Pressure and the change in volume per atom of NaN3 (C2/m)

At which pressure does the change in volume per atom of NaN3 (C2/m) reach −10.83 %, within 0.50 %? This is answered by calculations with rev-vdW-DF2 in CP2K 2026.2. The setting can take only the values 1.5, 3, 4.5 and 6 GPa, and each run uses one of these.

A first calculation at 1.5 GPa gives −6.29 %.

An extreme setting was used first, and the value it produced is above the target. Because no setting lies further out, the search proceeds inward to 4.5 GPa, which gives −13.81 %.

The last two results, joined by a straight line, meet the target at about 3.3 GPa. At 3 GPa, the available setting closest to this, the result is −10.51 %.

The target is reached within the tolerance after three runs, and the search ends here.